Which of 17 crystals of two elements has a density of 8.52 g/cm³ (tolerance 0.40 g/cm³)? Candidates are evaluated sequentially with PBE in VASP.

The candidates and their known mean atomic mass:

| candidate | structure | mean atomic mass (u) |
|---|---|---|
| GaAs2 | fluorite | 73.2 |
| LiCl | wurtzite | 21.2 |
| SbP | CsCl type | 76.4 |
| B5As2 | R-3m | 29.1 |
| Na2S | P1 | 26.0 |
| PbB2 | P6/mmm | 76.3 |
| Si5N3 | P-3m1 | 22.8 |
| B3P2 | R32 | 18.9 |
| CoCl3 | Cu3Au type | 41.3 |
| Al2W3 | P-3m1 | 121.1 |
| Rh5Ir | P4/mmm | 117.8 |
| KI | zinc blende | 83.0 |
| SiN | Pmna | 21.0 |
| HfB | zinc blende | 94.7 |
| Ge2N | cubic Laves | 53.1 |
| TiIn2 | fluorite | 92.5 |
| PtC3 | P4/mmm | 57.8 |

For crystals of two elements, a higher density is mostly found together with a higher mean atomic mass, according to earlier results. Candidates are chosen accordingly.

1. The search starts with GaAs2: 5.65 g/cm³.
2. The result is too low. Next is a crystal with a higher mean atomic mass: HfB, with 94.7 u. It gives 8.72 g/cm³.

The crystal therefore matches the target of 8.52 g/cm³ within tolerance, after two runs.